At which isotropic strain does the band gap of GaN (wurtzite) come to 1.73 eV? The tolerance is 0.05 eV. To answer this, I ran r2SCAN calculations in the unnamed plane-wave code. Runs are possible only at the following settings: -1.95, -0.87, -0.69, 0, +1.3, +1.47, +2.32, +3.14, +3.74, +4.11 and +5.67 %.

The search begins at +3.74 %. Here the result is 1.59 eV.

The result is below the target. With only one run, the direction is not yet known. A second run at +4.11 % gives 1.51 eV.

I drew a straight line through the last two results. It meets the target at about +3.09 %. The nearest setting is +3.14 %, which gives 1.71 eV.

The target of 1.73 eV is met within the tolerance. The search took three runs.